We searched for the biaxial strain in the (010) plane that gave Mg2Zn3O5 (Imm2) an in-plane stress of 1.20 GPa, within 0.20 GPa. The calculations used MACE-MPA-0+D3(BJ) in MACE 0.3.16. The answer had to come from runs at -1, -0.5, +0.5 and +1 %. Those were the only settings allowed.

The first run was at −0.5 %. It gave −1.09 GPa.

More stretching needs more tensile stress. The value so far was too low, so this fixed the side to search. We ran +1 % and obtained 2.22 GPa.

A linear estimate put the target at about +0.54 %. The next run used +0.5 %, the nearest setting. Result: 1.11 GPa.

This lay within the tolerance of the target, so we stopped.